# Finding the biaxial strain in the (001) plane that gives WSi2 (I4/mmm) a target minimum optical phonon frequency

The goal is the biaxial strain in the (001) plane that brings the minimum optical phonon frequency of WSi2 (I4/mmm) to 240 cm⁻¹, within 1 cm⁻¹. We calculate with PBE in VASP 6.6.1. Runs exist only at the following settings: -0.5, 0, +0.5 and +1 %.

A first run at 0 % returns 252 cm⁻¹. The result exceeds the target. To learn which way to move, we add a run at -0.5 % and get 258 cm⁻¹. A linear estimate from the last two runs puts the target near +1.00 %. We run at +1 %, the closest setting available, and obtain 240 cm⁻¹. With this result inside the tolerance, the search is complete.